We look for the thickness of a film with (001) faces that gives NaBr (rock salt) a band gap of 4.186 eV, to within 0.009 eV, using PBEsol in GPAW. We can run the calculations only at 5.9, 8.9, 11.8 and 14.8 Å.

Starting point 5.9 Å. Result: 4.376 eV. The value from the first run, at an end of the range, is too high. The search therefore continues on the remaining side with 11.8 Å, and the result is 4.225 eV. We continue in the same direction, to 14.8 Å, since the last step falls short. Result: 4.190 eV. This meets the target of 4.186 eV, so no further runs are needed.